## Tuning the entropy at 298 K of GaAs (zinc blende) by changing the share of Ga replaced by B

In this example, the question is at which share of Ga replaced by B the entropy at 298 K of GaAs (zinc blende) reaches 15 J/(K·mol of atoms), within 1 J/(K·mol of atoms). To answer it, we run calculations with PBEsol in VASP. Before you choose, check which settings are available. The calculations exist only for 0, 25, 50, 75 and 100 %.

Starting at 25 %, the result is 29 J/(K·mol of atoms). Too high so far. One run is not enough to tell the direction, so the next calculation is at 0 %, giving 33 J/(K·mol of atoms). Wrong direction this time, so we go to the other side, to 50 %. The result is 25 J/(K·mol of atoms). Since the last step helped but did not go far enough, we continue to 75 %, which yields 20 J/(K·mol of atoms). From the last two runs, a linear estimate puts the target at roughly 100 %. We take 100 %, the nearest available setting, and obtain 16 J/(K·mol of atoms). We are now within the tolerance, which ends the search after five runs.